For Si9Sn (I-4m2), we searched for the strain along [001] under uniaxial stress at which the minimum direct gap equals 0.233 eV to within 0.005 eV, using PBE as implemented in Quantum ESPRESSO 7.5. Before these calculations, the structures were relaxed with a different method, PBEsol. Only the settings -1, -0.5, 0, +0.5 and +1 % are accessible in these calculations.

The first run, at 0 %, gives 0.261 eV. This lies above the target. To learn in which direction the value changes, a second run was made at -1 %, giving 0.211 eV. Fitting a straight line to the last two points gives an estimate of about -0.56 %. The next run is at the nearest available setting, -0.5 %, and gives 0.236 eV. This is within the tolerance of the target, and the search ends here.